**How the pressure controls the band gap of Ga2CdS4 (I-4)**

For Ga2CdS4 (I-4), the band gap depends on the pressure. The aim is a band gap of 3.219 eV, within 0.010 eV. We calculate it with HSE03 in VASP. A prior relaxation with PBEsol provided the crystal structures. Runs are possible at 0, 1.5, 3 and 6 GPa, and at no other setting.

The first setting is 0 GPa. It gives 3.183 eV. The value from the first run is too low. That run used the outermost setting, so nothing lies further in that direction. We therefore turn to 1.5 GPa, and obtain 3.251 eV. The settings 0 GPa and 1.5 GPa are neighbours, and the target of 3.219 eV lies between their results. Neither result is within the tolerance. The closest is 1.5 GPa, with 3.251 eV. A straight line between the two results reaches the target at about 0.8 GPa.